Target: a density of 7.12 g/cm³, within 0.30 g/cm³, from a pool of 15 crystals of three elements. Each run covers one candidate, using PBEsol in GPAW. The candidates and their known mean atomic masses are as follows.

| candidate | structure | mean atomic mass (u) |
|---|---|---|
| TaCo6Ge6 | P6/mmm | 74.64 |
| NaTaN2 | R-3m | 57.99 |
| MnZnTe2 | P-3m1 | 93.88 |
| LuYF6 | Fm-3m | 47.23 |
| TiAl3Cu | P3m1 | 38.47 |
| CoNi3Si4 | Pm | 43.42 |
| Li3LaMn2 | P6/mmm | 44.93 |
| BaTiO3 | I4/m | 46.64 |
| GaIn5Sb6 | P3m1 | 114.53 |
| InPS4 | I-4 | 45.67 |
| TaW3Si5 | Cm | 96.99 |
| TaNb4N5 | P-6m2 | 62.26 |
| Fe2CoIr | Cmmm | 90.71 |
| GaIn4Te5 | C2/m | 116.70 |
| Li4RhH4 | I4/m | 14.97 |

Guiding the search is a trend seen earlier in crystals of three elements, whose members with a higher mean atomic mass mostly show a higher density. For GaIn5Sb6, the first candidate, the result is 5.71 g/cm³. Since the result falls short, the next pick has a higher mean atomic mass: GaIn4Te5 at 116.70 u, yielding 6.91 g/cm³. Here the search ends, since this is the crystal that was looked for.